This memo sets out a search for the number of layers giving AlCl3 (C2/m) an electron affinity of 2.02 eV within 0.01 eV, using r2SCAN+rVV10 calculations in VASP. Before these calculations, all structures had been relaxed using PBE+D3(BJ). Calculations can only be run at the following settings: 1, 2, 3 and 5 layers.

The initial run was made at 2 layers and gave 2.17 eV.

The value is above the target. With only one point the direction is unknown, so we tried 5 layers, which gives 2.29 eV.

The last step went the wrong way, so the next run was at 1 layer, on the other side. It gives 2.02 eV.

That lies within tolerance, and no further runs are needed.

All calculations referred to above are set out below in the order performed.

| layers | electron affinity (eV) |
|---|---|
| 2 | 2.17 |
| 5 | 2.29 |
| 1 | 2.02 |